Which of 8 crystals that contain magnesium comes to a band gap of 4.0 eV, within 0.2 eV, is found by calculating the candidates one after another with r2SCAN in VASP 6.6.1. The crystal structures used here had been relaxed beforehand with a different method, PBEsol.

We already know the mean atomic mass of all candidates. The table lists it.

| candidate | structure | mean atomic mass (u) |
|---|---|---|
| MgO | P6_3/mmc | 20.15 |
| Mg2Zn2Te3S | Pm | 74.28 |
| MgCd3Te2S2 | R3m | 85.11 |
| LiMg3Au2 | P-3m1 | 78.97 |
| Mg2BeB2O6 | Pnn2 | 15.93 |
| BaSr3Mg2P3Cl3 | Cm | 54.01 |
| MgMnSb2 | P4/nmm | 80.69 |
| Mg3ScAlO6 | R3m | 21.90 |

For crystals that contain magnesium, earlier results suggest a useful rule: where the mean atomic mass is higher, the band gap is mostly smaller. This helps decide which candidate to try. We start with BaSr3Mg2P3Cl3. Its band gap is 0.8 eV. The result is below the target. Turning to a crystal with a lower mean atomic mass, we pick MgO (20.15 u) and get 4.0 eV. This is close enough to the target of 4.0 eV, so this crystal is the one the search was looking for, found after two runs.